**Finding a crystal with a specified volume per atom among crystals of three elements**

Among 12 crystals of three elements, one with a volume per atom of 21.883 Å³ (within 0.700 Å³) is sought. Candidates are calculated one after the other with PBEsol in VASP. Already known for each candidate is the mean atomic mass, as listed here:

```
candidate,structure,mean atomic mass (u)
CaCu2Si2,Fmmm,45
CaAl2Pb2,P-3m1,102
KVAs,P4/nmm,55
SrYGa8,C2/m,73
BeAl2C2,P-3m1,17
Be4CuAs3,P-6m2,41
Ag2SeO4,Fddd,51
Cu2SnTe3,Imm2,105
HgCdSe2,P6_3mc,118
Na2LiSb,Heusler,44
Ta4CN3,P-3m1,97
Rb2Ni3S4,Fmmm,53
```

Since earlier results for crystals of three elements show that a larger volume per atom is mostly found together with a higher mean atomic mass, the candidates were chosen accordingly. The search begins with CaCu2Si2. Its volume per atom comes out as 15.797 Å³. Too low a value is obtained, so the search moves to a higher mean atomic mass. KVAs, at 55 u, gives 26.808 Å³. A straight line through the last two results puts the target at a mean atomic mass of about 51 u. Of the remaining candidates, Ag2SeO4 comes nearest (51 u), and it gives 14.503 Å³. The value is too low. A candidate with a higher mean atomic mass, Rb2Ni3S4 at 53 u, was calculated next and yields 21.586 Å³. The result lies within tolerance, so this is the crystal being searched for.